For LiAlO2 (P4_12_12), the task is to tune the biaxial strain in the (001) plane until the in-plane stress is 2.5 GPa, within 0.2 GPa. Each setting is calculated with PBEsol in VASP. We can run the calculation at -1.6, -0.8, +0.8 and +1.6 %, but not at settings between these values.

The search begins at -0.8 %, with a result of -1.2 GPa. Our current value was too low. Physics helps here: more stretching needs more tensile stress. That fixes the side of the next setting, +0.8 %, and the run there gave 1.2 GPa. Drawing a straight line through the last two results puts the target at roughly +1.67 %. The next run was therefore at +1.6 %, the nearest available setting, and gives 2.5 GPa. The target is met at +1.6 % with 2.5 GPa. In total the search needed three runs.

The runs described so far are summarised below, in the order in which we made them.

```
strain (%)  in-plane stress (GPa)
-0.8                         -1.2
0.8                           1.2
1.6                           2.5
```